**Density of Ga2S3 (Cc) as a function of share of Ga replaced by In**

At which share of Ga replaced by In does Ga2S3 (Cc) reach a density of 3.863 g/cm³, within 0.030 g/cm³? This is determined by calculations with HSE06 in VASP. Calculations are available only at 0, 25, 50, 75 and 100 %.

The search starts at 25 %, which gives 3.716 g/cm³. Since the result falls short of the target and one run cannot show the trend, 0 % is tried next. Result: 3.541 g/cm³. The last two runs, joined by a straight line, give an estimate of 46 %. At 50 %, the nearest setting available, the result is 3.746 g/cm³. Fitting a straight line to the last two results puts the target near 79 %. The run at 75 %, the closest available setting, gives 3.864 g/cm³. This is within the tolerance, and the search ends.

For reference, the complete list of runs follows, ordered by time of execution.

```
share replaced (%)  density (g/cm³)
25                            3.716
0                             3.541
50                            3.746
75                            3.864
```